### Screening crystals of three elements by entropy at 298 K

The question was which of 9 crystals of three elements reaches an entropy at 298 K of 30.23 J/(K·mol of atoms) within 0.60 J/(K·mol of atoms), and we answered it by calculating one candidate at a time with PBEsol in VASP 6.6.1. Below, each candidate is shown with its known mean atomic mass.

| candidate | structure | mean atomic mass (u) |
|---|---|---|
| ZnPt6Sn | Fm-3m | 169.32 |
| GaInSb2 | P-4m2 | 107.02 |
| Na2LiPb | F-43m | 65.03 |
| Mg4SiGe | P4/mmm | 32.99 |
| NbCu3Se4 | P-43m | 74.93 |
| TaNbW2 | P4/mmm | 160.38 |
| Sc4As3P | Pm-3m | 54.45 |
| LuCo3B2 | P6/mmm | 62.23 |
| Ca2PBr | R-3m | 47.76 |

For crystals of three elements, earlier results show a higher entropy at 298 K mostly where the mean atomic mass is higher, so this trend guides the search.

We started with Na2LiPb, which gives 42.21 J/(K·mol of atoms).

Too high, so a lower mean atomic mass was needed next. Ca2PBr, with a mean atomic mass of 47.76 u, yields 34.69 J/(K·mol of atoms).

A linear estimate from the last two results points to a mean atomic mass of about 37.52 u. Among those left, Mg4SiGe (32.99 u) is closest, with a result of 27.63 J/(K·mol of atoms).

Taken together, the results so far and the rule guiding the search place the wanted crystal at a mean atomic mass between 32.99 u and 47.76 u, but none of the remaining untried candidates falls in that range. The closest result was that of Mg4SiGe, at 27.63 J/(K·mol of atoms), so the search ends here after three runs without a match.